Locating the pressure at which H5C7 (P2_1) attains a given lattice parameter c

The pressure at which the lattice parameter c of H5C7 (P2_1) attains 9.031 Å, within 0.020 Å, was located by means of r2SCAN+D3(BJ) calculations in the unnamed code. Runs are available at 0, 1.5, 3 and 6 GPa and at no other settings.

We began at 0 GPa, which yielded 9.249 Å. The value obtained so far was too high. Since pressure usually shortens the lattice parameters, the next run used 1.5 GPa, which gave 9.032 Å. The result is within the tolerance, and no further runs were needed. In total the search took two runs.